To locate the biaxial strain in the (0001) plane giving a band gap of 1.094 eV (within 0.008 eV) for TiSiC2 (P3m1), a series of PBE calculations was run in Quantum ESPRESSO. The grid of settings comprised -2, -1, 0, +1 and +2 % only.

The first run, at −2 %, gave 0.902 eV. Since the result from the extreme setting used first was too low, all remaining candidates lay on one side of it. The run with −1 % followed and yielded 1.049 eV. Since the previous step was in the correct direction but too small, a run at 0 %, further along, was carried out. It yielded 1.089 eV. This was within the tolerance, and the search ended.